This section looks for the biaxial strain in the (001) plane at which the basal-plane phonon-limited resistivity at 300 K of LaS (rock salt) is 21.6 μΩ cm, within 0.3 μΩ cm. All runs use r2SCAN in the unnamed plane-wave code. The accessible settings are limited to -2, -1, +1 and +2 %, and no intermediate values can be run.

The first run, at −2 %, gives 15.2 μΩ cm.

Because the opening run used the extreme setting and fell short of the target, the remaining options all lie on one side of it. Next in line is −1 %, with a result of 16.5 μΩ cm.

Next, a linear estimate through the last two runs gives about +2.9 %, so the run is made at +2 %, the nearest available. It gives 21.7 μΩ cm.

This meets the target of 21.6 μΩ cm within the tolerance, and no further runs are needed after three runs.